Finding the share of Sb replaced by As that gives AlGa2Sb3 (Cm) a target lattice parameter b

At what share of Sb replaced by As does AlGa2Sb3 (Cm) reach a lattice parameter b of 4.213 Å, within 0.020 Å? I worked it out with PET-OMAD-S calculations in UPET. The only settings I can do runs at are 0, 33.3, 66.7, 83.3 and 100 %.

At 100 % the first calculation gives 4.010 Å. A run at one limit of the range gave a value that is too low. The search can only move inward from there. Next comes 66.7 %, with a result of 4.110 Å. The straight line through the last two results hits the target around 32 %. The closest setting is 33.3 %, and that gives 4.221 Å. So 33.3 % does it, with 4.221 Å, close enough to 4.213 Å. It took three runs.